Using LDA in VASP, we calculate the effective hole mass of candidates from a set of 11 crystals that contain tin, one at a time, until one lies within 0.05 mₑ of 0.43 mₑ. Earlier calculations give the band gap for each of the candidates, as listed below.

| candidate | structure | band gap (eV) |
|---|---|---|
| Si3SnO8 | C2 | 3.5 |
| MgSn2I6 | P-31m | 1.1 |
| BaSrHfSnO6 | P4/mmm | 2.3 |
| SiGeSn2O8 | C2/m | 1.7 |
| BaZrSnPbO6 | Pmm2 | 3.2 |
| Tl2SnBiAsS6 | P3 | 0.7 |
| Cs4GeSnPb2I12 | Pm | 1.8 |
| ZrSnPb2S2O4 | I4/m | 1.0 |
| Si5Ge2SnC4 | R3 | 0.4 |
| ZrSnPb2O6 | R3m | 2.9 |
| SnH5CIBr2N2 | Pm | 0.9 |

We can use a trend from earlier results here. For crystals that contain tin, those with a larger band gap mostly also have a larger effective hole mass. Our first candidate, Si3SnO8, gives an effective hole mass of 3.28 mₑ. Too high. We pick Si5Ge2SnC4, whose band gap is smaller at 0.4 eV, and obtain 0.41 mₑ. With this result, the crystal we were after has been found.